The question is at which biaxial strain in the (001) plane the band gap of YSc2InN4 (P2/m) reaches 0.690 eV, within 0.001 eV. We answer it with PBEsol calculations in VASP. The runs can only be carried out at the following settings: 0, +1.2, +2.4 and +3.6 %.

At +2.4 %, the first calculation gives 0.654 eV.

The result lies below the target. Since one run gives no direction, we probe at +1.2 % and get 0.691 eV. This lies within the tolerance around the target of 0.690 eV, so the search ends after two runs.